# Finding a crystal with the wanted band gap among crystals that contain zinc

Among 14 crystals that contain zinc, we look for one with a band gap of 3.92 eV, to within 0.10 eV. Each candidate is calculated in turn, with PBE in GPAW 26.7.0. The geometries come from an earlier relaxation with PBEsol.

Here are the candidates with their known mean atomic mass:

```
candidate	mean atomic mass (u)
MgZn4O5 (Cm)	37
ZnCdWO4 (Pmc2_1)	61
ZnSnN2 (R3m)	53
MgZn2S3 (Pmn2_1)	42
Mn2ZnAu (P4/mmm)	93
NaZnAs (P4/nmm)	54
Ti2ZnCdO6 (R3)	37
LiZn4Bi2P (P4/mmm)	90
Li2ZnCdF6 (R3)	31
ZnGa2SiO6 (P4/mmm)	33
ZnAlInO4 (Imma)	39
Li2Zn5Pt5 (Cmm2)	110
Cs6ZnSnS6 (Cm)	84
ZnGa2Se4 (I-4)	74
```

For crystals that contain zinc, earlier results suggest a simple rule: a higher mean atomic mass mostly means a smaller band gap. We follow it here. First up is Mn2ZnAu, with a band gap of 0.00 eV. That is too low, so next we take a crystal with a lower mean atomic mass: Li2ZnCdF6, whose mean atomic mass is 31 u. It gives 3.96 eV. Li2ZnCdF6 meets the target with 3.96 eV, after two runs in total.